Calculations with LDA in VASP 6.6.1 were used to determine the strain along [111] under uniaxial stress at which Si3SnC4 (P-43m) attains a band gap of 1.606 eV, within 0.010 eV. Only the settings -3.6, -2.4, -1.2 and 0 % are accessible in the present set of runs.

At 0 %, the initial calculation yields 1.735 eV.
-2.4 % was tried next, because the first run, made at the end of the range of settings, gave a value that was too high and left candidates on one side only. It gave 1.631 eV.
Because the previous step did not go far enough, the next run was at -3.6 %. It gives 1.561 eV.
The search ended without a match. Although the target of 1.606 eV falls between the results for -3.6 % and -2.4 %, which are adjacent settings, both lie outside the tolerance. Of the two, -2.4 % comes closest (1.631 eV). A straight line between them reaches the target at roughly -2.8 %.